ZnGeP2 (P-4m2): the share of Ge replaced by Si for a given lattice parameter c

The task is to find the share of Ge replaced by Si at which ZnGeP2 (P-4m2) has a lattice parameter c of 5.4535 Å, within 0.0010 Å. The calculations use PBEsol in VASP. Runs are possible only at 0, 33.3, 66.7 and 100 %.

A first calculation at 33.3 % yields 5.4450 Å.

The result lies below the target. The direction is not yet known from a single run. A second run at 0 % gives 5.4536 Å.

This is within the tolerance of the target. The search ends with two runs in total.